Screening crystals of space group Pm for a target maximum zone-centre phonon frequency without LO shift

Target: a maximum zone-centre phonon frequency without LO shift of 401 cm⁻¹, within 7 cm⁻¹, among 12 crystals of space group Pm. Each candidate is calculated with PET-MAD-S 1.6+D3(BJ) in UPET, one after the other. The table below collects the volume per atom of all candidates, as obtained in earlier calculations.

```
candidate    volume per atom (Å³)
Zr3SnSe6S2                   25.1
ZrHf3Se3S5                   23.5
Li2Mo6P3Cl3                  18.9
MgZn2CdTe4                   30.7
Bi3SbTe3Se3                  31.3
Mo4Te2Se3S3                  20.7
Bi2Sb2Te3S3                  29.6
In8Te2Se3S3                  29.8
In10SbAsP8                   26.4
NbAlAs2Br2                   24.6
Bi3SbTe3S3                   29.7
W2Mo2Te5S3                   23.1
```

The choice of candidate follows a trend from earlier results for crystals of space group Pm: where the volume per atom is larger, the maximum zone-centre phonon frequency without LO shift is mostly lower.

The first run, for In8Te2Se3S3, yields a maximum zone-centre phonon frequency without LO shift of 292 cm⁻¹.

Since the value is below the target, a crystal with a smaller volume per atom is chosen next. This is W2Mo2Te5S3, at 23.1 Å³, and it gives 376 cm⁻¹.

The linear estimate from the last two results is a volume per atom of about 21.1 Å³. The closest remaining candidate is Mo4Te2Se3S3, with 20.7 Å³. It gives 408 cm⁻¹.

The value meets the target 401 cm⁻¹ within the tolerance, so this crystal is the result of the search.